This brief records a search among 10 crystals of space group R-3m that contain nitrogen for a band gap of 5.6 eV (tolerance 0.1 eV). Each candidate is calculated in turn with GPAW at the PBE0@PBE level. The geometries were not optimised in these runs but taken from relaxations performed with r2SCAN.

The table below gives the known mean atomic mass for every candidate.

```
candidate  mean atomic mass (u)
CaGeN2                       35
CaCN2                        20
NbAgN2                       57
RbNbN2                       52
SrCN2                        32
Si5PbN8                      33
NaNbN2                       36
NaTaN2                       58
HfSi5N8                      31
MgGeN2                       31
```

For crystals of space group R-3m that contain nitrogen, previous results indicate that the band gap is mostly smaller where the mean atomic mass is higher. The choice of candidates is guided accordingly. The first candidate is SrCN2, with a band gap of 5.1 eV. Since the value falls short of the target, the next candidate has a lower mean atomic mass. This is HfSi5N8 (31 u), which yields 4.0 eV. For HfSi5N8, the result departs from the target despite the trend, which indicates that factors other than mean atomic mass play a part. The search goes on. Being too low, the last result points to a lower mean atomic mass. CaCN2, with 20 u, is calculated next and gives 5.6 eV. This crystal therefore meets the requirement, and the search concludes after three runs.